At which strain along [100] under uniaxial stress does the volume per atom of InAlN2 (P-4m2) come to 12.82 Å³, within 0.01 Å³? This is answered with calculations in the unnamed plane-wave code, using PBEsol. We can run calculations at the following settings only: 0, +1, +2 and +3 %.

The first setting tried is 0 %. The calculation gives 12.76 Å³. At this point the value is too low. The relevant fact is that stretching a crystal usually gives it more volume. This points to +2 % as the next setting. The run gives 12.87 Å³.

A linear estimate from the last two runs puts the target near +1.1 %. The closest setting that can be used is +1 %. The run there gives 12.82 Å³. That meets the target of 12.82 Å³. No further runs are needed.